## The pressure at which MnZn3Te3Se (Amm2) reaches a target lattice parameter b

We look for the pressure that brings the lattice parameter b of MnZn3Te3Se (Amm2) to 8.2077 Å within 0.0100 Å, using PBEsol in GPAW 26.7.0. Runs are possible at 0, 1, 2 and 4 GPa, and at no other setting.

The search begins at 0 GPa, which gives 8.4110 Å. We know that pressure usually shortens the lattice parameters. With the current value too high, this points to 1 GPa, which yields 8.3547 Å. The linear estimate from the last two runs points to about 3.6 GPa. We run at 4 GPa, the closest available setting, and obtain 8.2086 Å. This matches the target 8.2077 Å within the tolerance, so no further run is needed. The search uses three runs.